Calculations with LDA in CP2K are used to find which of 11 crystals that contain magnesium has a band gap of 2.3 eV. Candidates are taken one by one, and a deviation of up to 0.1 eV is accepted. The structures come from an earlier relaxation with r2SCAN.

The mean atomic mass of every candidate is known beforehand:

```
candidate,mean atomic mass (u)
Mg4TeSeS2 (P3m1),46
MgCdS2 (P3m1),50
Mg5Se2S3 (Cm),38
MgZrTiO5 (Amm2),30
MgHg7O8 (Cm),97
CaMg2ZnCd2S6 (Cm),48
Mg3Zn3TeSe3S2 (Pm),58
Mg3Se2S (P3m1),44
MgZnIn4O8 (F-43m),48
MgSc2Ga2 (P4/mbm),51
MgSnS2 (Pmmm),52
```

Earlier results for crystals that contain magnesium show that those with a higher mean atomic mass mostly have a smaller band gap. This guides the choice of the next candidate.

1. Mg3Zn3TeSe3S2 is calculated first. The result is 0.9 eV.
2. The result is below the target. A crystal with a lower mean atomic mass is next, MgZrTiO5 at 30 u, and it gives 2.9 eV.
3. By a linear estimate from the last two results, the target lies near a mean atomic mass of 38 u. The closest candidate left is Mg5Se2S3 (38 u). It gives 2.5 eV.
4. A straight line through the last two results puts the target at a mean atomic mass of about 42 u. Of the remaining candidates, Mg3Se2S comes nearest, with 44 u, and gives 2.3 eV.

This crystal is the one that was looked for, and the search ends after four runs.